The aim was to identify, among 12 crystals of space group P3m1 that contain sulfur, a crystal whose minimum direct gap equals 3.934 eV to within 0.090 eV. Calculations at the GLLB-SC level were run with GPAW 26.7.0 for one candidate at a time. Prior to these calculations, the structures were relaxed with PBEsol.

The following table lists the candidates together with their known mean atomic mass.

| candidate | mean atomic mass (u) |
|---|---|
| Mg3HgSeS3 | 56.08 |
| Zn3Se2S | 64.36 |
| MgBeHg2S4 | 70.34 |
| Cd2Pb2SeS3 | 101.80 |
| Pb6Te3Se2S | 151.33 |
| HgPbSeS | 129.71 |
| MgCdTeS | 74.09 |
| Hg2Pb2SeS3 | 123.84 |
| BeCd3Se2S2 | 71.04 |
| Zn3BeSeS3 | 47.54 |
| Mg3CdSeS3 | 45.06 |
| Zn2Pb2SeS3 | 90.04 |

For crystals of space group P3m1 that contain sulfur, it was found earlier that the minimum direct gap is mostly smaller where the mean atomic mass is higher. This trend is used in selecting candidates.

The calculations began with Zn3Se2S, whose minimum direct gap came out as 2.539 eV. The value falls short of the target. Accordingly, Mg3CdSeS3, whose mean atomic mass is lower at 45.06 u, was calculated next and yielded 3.992 eV. This crystal is therefore the one that was sought, and the search is ended.